We look for the biaxial strain in the (001) plane at which Ge2Sb2Te3Se2 (Cm) has a mean nearest-neighbour distance of 2.751 Å, within 0.002 Å, and run PBEsol calculations in GPAW to find it. For this question, the data set offers runs at -2.4, -1.2, 0, +1.2 and +2.4 % and nowhere else.

Starting at 0 %, the calculation gives 2.745 Å. The current value is too low, and stretching a crystal usually moves its atoms apart. The search therefore continues with +1.2 %, where it finds 2.751 Å. The target, 2.751 Å, is reached within the tolerance, and the search stops.